Setting the density of ScAuGe (P6_3mc) by varying the pressure

Our question concerns ScAuGe (P6_3mc): which pressure yields a density of 9.738 g/cm³ within 0.040 g/cm³? We proceed by running PBEsol calculations in GPAW. Calculations are available only at 0, 2.5, 5 and 10 GPa, so the answer has to be one of these settings.

The first run, at 0 GPa, gives 9.538 g/cm³.

With the value too low, the relevant fact is that pressure raises the density. Accordingly the next run uses 2.5 GPa, giving 9.742 g/cm³. This is within the tolerance, so the search ends here.